This section looks for the pressure at which the lattice parameter a of MoSe2O9 (Cmmm) comes to 6.7570 Å (to within 0.0060 Å). The calculations use PET-MAD-S 1.6 in UPET 0.3.1. Only the settings 0, 3, 6 and 9 GPa are available for calculation.

At 0 GPa, the starting point, the result is 6.8441 Å. The value so far is too high. Since pressure usually shortens the lattice parameters, the next setting to try is 6 GPa, which gives 6.7536 Å. Since this is close enough to 6.7570 Å, the search ends at this point. To reach 6.7570 Å exactly, interpolation between the runs suggests a setting of about 5.77 GPa.